Choice of strain along [0001] under uniaxial stress for a required density in SrEuTeSe (R3m)

Task: find the strain along [0001] under uniaxial stress at which the density of SrEuTeSe (R3m) reaches 5.585 g/cm³, within 0.005 g/cm³. Calculations use MACE-MPA-0 in MACE. The run grid is fixed at -4.5, -3, -1.5 and 0 %. Points between these settings cannot be run.

We begin at −1.5 % and get 5.623 g/cm³.

Current result: too high. From physics, stretching a crystal usually lowers its density. So the search moves to 0 %. Result: 5.588 g/cm³. That meets the target of 5.585 g/cm³ within the tolerance. No further runs are needed.